Calculations with PET-OMat-S in UPET were used to find the biaxial strain in the (10-10) plane at which InAgAu2Sn (P3m1) has a strain normal to the plane of -2.1 %, within 0.4 %. Only -2.4, -1.2, +1.2 and +2.4 % are available as settings for these runs.

A first run was made at -2.4 % and gave 4.4 %. So far the value is too high. The next setting, -1.2 %, was picked on the side indicated by the fact that a crystal that is stretched in a plane usually gets thinner across it, and it gave 2.3 %.

A straight line through the last two runs reaches the target at about +1.3 %. The nearest available setting, +1.2 %, was run next and gave -2.1 %. The target of -2.1 % is met within the tolerance, so no further runs were needed.